## Adjusting biaxial strain in the (001) plane to reach a target volume per atom in Si11Ge (P-4m2)

This section finds the biaxial strain in the (001) plane at which the volume per atom of Si11Ge (P-4m2) comes to 21.6 Å³, within 0.1 Å³, using calculations with PBE in VASP 6.6.1. Calculations are available only at 0, +1.2, +2.4 and +3.6 %.

At 0 %, the first calculation gives 20.7 Å³. The value found up to this point is too low. Stretching a crystal usually gives it more volume, so the search moves to +1.2 %, where the result is 21.0 Å³. By a linear estimate from the last two runs, the target lies at about +3.6 %. The closest setting that can be used is +3.6 %, and it gives 21.6 Å³. Since the value is now within the tolerance, no further runs are needed. The search took three runs in all.